# The pressure at which Al4Ni5Cu3 (P3m1) attains a given change in volume per atom

The question is at which pressure the change in volume per atom of Al4Ni5Cu3 (P3m1) reaches -7.71 %, within 0.30 %. Calculations with MACE-MPA-0 in MACE 0.3.16 answer it. No settings other than 5, 10, 15 and 20 GPa were accessible to the calculations.

The initial run at 10 GPa yields -5.41 %. The value exceeds the target, and the way to go is not yet known. A run at 5 GPa gives -2.93 %. By a linear estimate from the last two runs, the target lies at about 14.6 GPa. The nearest setting, 15 GPa, yields -7.56 %. This lies within the tolerance, and the search ends after three runs.

Each run described above appears in the table below, in the order carried out.

| pressure (GPa) | change in volume (%) |
|---|---|
| 10 | -5.41 |
| 5 | -2.93 |
| 15 | -7.56 |